We want the density of SiC (zinc blende) to be 3.153 g/cm³, within 0.008 g/cm³, and vary the biaxial strain in the (110) plane to get there. The calculations use PBE in VASP. Possible runs are restricted to the settings 0, +0.75, +1.5 and +2.25 %.

The first run, at 0 %, gives 3.171 g/cm³. So far the result is too high. From physics we know that stretching a crystal usually lowers its density. Following that, the next run is at +0.75 %, which gives 3.130 g/cm³. Result: no setting found. Between 0 % and +0.75 % there is no further setting to try, and the target 3.153 g/cm³ lies between their results without either being within the tolerance. Closest: 0 %, 3.171 g/cm³. Estimated crossing by a straight line: about +0.33 %.